Finding the pressure that gives MoN (NiAs type) a target change in volume per atom

For MoN (NiAs type), the pressure is changed until the change in volume per atom comes to -1.9 %, within 0.1 %. Method: r2SCAN+rVV10. Program: the unnamed code. Runs are available only at 2.5, 5, 7.5 and 10 GPa.

Starting at 5 GPa gives -1.3 %.
The value is above the target. With one run the direction is not known, so the second run is at 10 GPa. Result: -2.5 %.
A straight line through the last two runs reaches the target at about 7.5 GPa. The nearest setting available is 7.5 GPa. It gives -1.9 %.
That is close enough to -1.9 %. Search done after three runs.